Among 9 crystals that contain palladium, one with a longitudinal speed of sound of 4.735 km/s (tolerance 0.040 km/s) is sought. Candidates are calculated one by one using PBEsol in GPAW 26.7.0.

The mean atomic mass is already known for all candidates and is listed as follows.

| candidate | structure | mean atomic mass (u) |
|---|---|---|
| PdMo3 | Cu3Au type | 98.57 |
| MgPd | P4/mmm | 65.36 |
| Au3Pd | Cu3Au type | 174.33 |
| Rb4PdPtC4 | C2/m | 69.14 |
| Au3Pd | P-6m2 | 174.33 |
| PdTe | NiAs type | 117.01 |
| SrPdGe3 | I4mm | 82.39 |
| BaPd2 | cubic Laves | 116.72 |
| Ag3Pd | P-6m2 | 107.51 |

Among crystals that contain palladium, a higher mean atomic mass has mostly gone with a lower longitudinal speed of sound in earlier results, and the search uses this to choose the next candidate.

Starting with Rb4PdPtC4, the calculated longitudinal speed of sound is 3.641 km/s. The result is too low. MgPd, with a lower mean atomic mass (65.36 u), follows and gives 4.740 km/s. This crystal meets the target, and no further candidates need to be checked.